## Tuning the density of Mg2ZnCdS4 (Pm) by biaxial strain in the (010) plane

Task: find the biaxial strain in the (010) plane at which Mg2ZnCdS4 (Pm) has a density of 3.236 g/cm³ ± 0.004 g/cm³, using PET-OMAD-S in UPET. You can run the calculation at 0, +0.75, +1.5 and +2.25 %, but at no other setting.

We start at 0 % and obtain 3.317 g/cm³. So far the result is too high, and stretching a crystal usually lowers its density. The search therefore moves to +1.5 % and obtains 3.263 g/cm³. The linear estimate from the last two runs is about +2.25 %, so the next run is at +2.25 %, the closest available setting: 3.236 g/cm³. The result is close enough to 3.236 g/cm³, and the search ends here.